### Finding the share of Ge replaced by Si at which GeC (rock salt) reaches a target bulk modulus

Calculations with PBE in GPAW are used to find the share of Ge replaced by Si that brings the bulk modulus of GeC (rock salt) to 200 GPa, within 3 GPa. Calculations can be done at 0, 25, 50, 75 and 100 % and at no other setting.

The search begins at 100 %, with a result of 248 GPa. A value that is too high at the outermost setting leaves a single direction open. The search therefore continues with 75 % and obtains 217 GPa. The last two runs, joined by a straight line, point to about 61 %. At 50 %, the nearest setting available, the result is 199 GPa. This agrees with 200 GPa to within the tolerance, and the search is complete.